The question is which of 8 films that contain sulfur reaches an electron affinity of 2.84 eV, within 0.10 eV. We answer it by calculating one candidate after the other with HSE06@PBE in GPAW. The atomic positions and cell shapes come from an earlier relaxation with PBEsol. Earlier calculations give the following values of band gap for the candidates.

```
candidate          crystal structure                    film  band gap (eV)
SrS(001)                   rock salt                  14.9 Å          3.504
Hf3Sn3Te2S10(110)                  –  8 Å, Te at the surface          1.064
Mg3Te2S(11-20)                  P3m1                   4.4 Å          3.438
ZnGaPS(11-20)                    R3m                   3.8 Å          3.440
InTlS2(11-20)                   R-3m                   5.8 Å          1.603
CsKS(110)               half-Heusler                  10.9 Å          2.644
AgGaS2(110)                    I-42d                  16.0 Å          2.586
GaInS2(100)                   Pmn2_1                   7.5 Å          2.141
```

Among films that contain sulfur, a larger band gap has mostly gone together with a smaller electron affinity in earlier results, and this guides our choice.

Starting with GaInS2(100), we obtain 4.27 eV.

The result is above the target. We therefore try Mg3Te2S(11-20), with a larger band gap of 3.438 eV, and obtain 2.83 eV.

This value is within the tolerance, so this crystal is the one we wanted.